Finding the strain along [001] under uniaxial stress for a set volume per atom in Ga3InO6 (Cm)

Runs with PBE in VASP 6.6.1 determine the strain along [001] under uniaxial stress at which Ga3InO6 (Cm) has a volume per atom of 11.98 Å³, within 0.01 Å³. Runs are possible at 0, +0.8, +1.6 and +2.4 % only.

Starting at +0.8 %, the calculation gives 11.95 Å³. So far the result is too low, and stretching a crystal usually gives it more volume. The next run therefore uses +1.6 % and yields 11.98 Å³. The value falls within the tolerance of the target, which ends the search.